Finding the biaxial strain in the (100) plane that gives FeCo (Amm2) the wanted volume per atom

We want to find the biaxial strain in the (100) plane at which FeCo (Amm2) has a volume per atom of 11.727 Å³, within 0.040 Å³. The runs are done with EAM in LAMMPS 22 Jul 2025. Keep in mind that calculations are available only at -2.4, -1.2, 0, +1.2 and +2.4 %, so the answer has to be one of these settings.

A first run at +1.2 % gives 11.531 Å³.

So far the result is too low. Recall that stretching a crystal usually gives it more volume. Following that, we try +2.4 % next and obtain 11.701 Å³. The result lies within the tolerance, and we are done.